Using r2SCAN+D4 in the unnamed plane-wave code, calculate the ionisation energy of 9 films that contain zinc one by one until one comes to 5.86 eV within 0.02 eV. All crystal structures had first been relaxed with r2SCAN. Band gap for each candidate, from earlier calculations:

<table>
<tr><th>candidate</th><th>crystal structure</th><th>film</th><th>band gap (eV)</th></tr>
<tr><td>ZnHgTeSe(11-20)</td><td>P3m1</td><td>4.3 Å</td><td>2.41</td></tr>
<tr><td>MgZnSe2(11-20)</td><td>P3m1</td><td>10.4 Å</td><td>2.86</td></tr>
<tr><td>ZnSe(11-20)</td><td>wurtzite</td><td>6.1 Å</td><td>2.81</td></tr>
<tr><td>HgZnTe2(11-20)</td><td>R3m</td><td>11.1 Å</td><td>1.21</td></tr>
<tr><td>Zn2BeSe2S(11-20)</td><td>P3m1</td><td>7.6 Å</td><td>3.04</td></tr>
<tr><td>ZnCd2S3(100)</td><td>C2</td><td>18.0 Å</td><td>2.04</td></tr>
<tr><td>MgZn2Cd3O6(10-10)</td><td>P31m</td><td>10.1 Å</td><td>1.31</td></tr>
<tr><td>MgZn4S5(100)</td><td>Imm2</td><td>3.8 Å</td><td>3.50</td></tr>
<tr><td>MgZn3Cd2O6(10-10)</td><td>P31m</td><td>10.2 Å</td><td>1.51</td></tr>
</table>

Guide for the search: among films that contain zinc, the band gap and the ionisation energy have mostly risen together in earlier results, a larger band gap going with a higher ionisation energy.

1. First candidate: ZnSe(11-20), ionisation energy 6.18 eV.
2. Since the last result is too high, tried ZnCd2S3(100) (a smaller band gap, 2.04 eV) and got 6.28 eV.
3. The result for ZnCd2S3(100) runs counter to the rule and away from the target, which shows the band gap is not all that matters. The search goes on. Going to a smaller band gap because the value is too high: HgZnTe2(11-20), band gap 1.21 eV, result 5.25 eV.
4. From a linear estimate the target should lie at a band gap of about 1.70 eV. The nearest candidate still untried is MgZn3Cd2O6(10-10), at 1.51 eV, which gives 5.86 eV.

This crystal meets the target of 5.86 eV. Search ended after four runs.